Using r2SCAN in VASP 6.6.1, we vary the pressure for CsCaBr3 (cubic perovskite) until its density comes to 4.37 g/cm³, within 0.03 g/cm³. Only the settings 0, 1.5, 3 and 6 GPa are available for runs.

We start at 0 GPa and obtain 3.68 g/cm³. Our value is too low. It is known that pressure raises the density. Following that, we try 1.5 GPa and obtain 3.90 g/cm³. A straight line through the two latest results hits the target at about 4.7 GPa. The closest setting is 6 GPa, with a result of 4.38 g/cm³. That is within the tolerance, which ends the search after three runs.